Here, PBE calculations in CP2K locate the strain along a shortest lattice vector under uniaxial stress that gives Mo2Se3S (single layer) a minimum direct gap of 1.530 eV to within 0.007 eV. Runs are possible at -3, -1.5, 0, +1.5 and +3 % only.

Starting at +3 %, the calculation gives 1.361 eV. The first result, from a setting at the end of the range, lies below the target. The remaining settings all lie on one side, and the search picks +1.5 % from them. This run returns 1.417 eV. A straight line through the two latest results meets the target near -1.5 %. The closest available setting is -1.5 %, which gives 1.512 eV. The last step moved the right way but not far enough, so the next run goes further, to -3 %. It gives 1.530 eV. This lies within the tolerance, so the search stops here.